The question is at which biaxial strain in the (0001) plane the volume per atom of AlH3 (R-3c) reaches 7.931 Å³, within 0.020 Å³. Calculations with r2SCAN in VASP 6.6.1 answer it. Only the settings -2.4, -1.6, -0.8 and 0 % are available for runs.

At 0 %, the first run gives 8.270 Å³.

Status: the value is too high. Known relation: stretching a crystal usually gives it more volume. Next setting: -1.6 %. Result: 8.052 Å³.

The last two results define a straight line. It meets the target near -2.49 %. The next run is at -2.4 %, the nearest available setting, and gives 7.944 Å³.

The condition is fulfilled. No further runs are needed.